Which of 10 crystals of space group Immm has a formation energy of −1.5287 eV/atom, to within 0.1000 eV/atom? To answer this, the formation energy is calculated for one candidate at a time, with r2SCAN in VASP. The table below gives the mean atomic mass of each candidate, which is known in advance.

```
candidate  mean atomic mass (u)
ScIn2N3                   52.77
Hf2SnO6                   63.52
SrLa3Bi2                 153.72
MgZn3Cl8                  42.00
SrMg2O3                   30.70
Ca3Ga8                    61.64
VPt2                     147.03
Ta2Nb3C5                  70.07
Ca2MgO3                   25.41
W2Mo                     154.54
```

Within crystals of space group Immm, earlier calculations suggest that a higher mean atomic mass usually comes with a higher formation energy. That tendency guides which candidate is tried next.

For the first candidate, W2Mo, the formation energy comes out at 0.3977 eV/atom. The result is above the target. We therefore move to a lower mean atomic mass and take Ta2Nb3C5 (70.07 u), which gives −0.7162 eV/atom. Since the value exceeds the target, the next candidate should have a lower mean atomic mass. This is MgZn3Cl8, at 42.00 u, which yields −1.4849 eV/atom. Since this agrees with −1.5287 eV/atom, the crystal sought has been found, after three runs.